Search over the biaxial strain in the (001) plane for GaAlN2 (P4/mmm), target density 5.98 g/cm³, tolerance 0.02 g/cm³. Method PBEsol, program VASP 6.6.1. Only the following settings are open for runs: -2.4, -1.2, 0, +1.2 and +2.4 %.

Starting at +2.4 %, the result is 5.68 g/cm³. The value is too low. Stretching a crystal usually lowers its density, so the search moves to +1.2 %, which gives 5.76 g/cm³. From a linear estimate through the last two points, the target lies at about −2.1 %. The nearest setting available is −2.4 %, which gives 5.99 g/cm³. The target was 5.98 g/cm³, and this result is within tolerance. Done.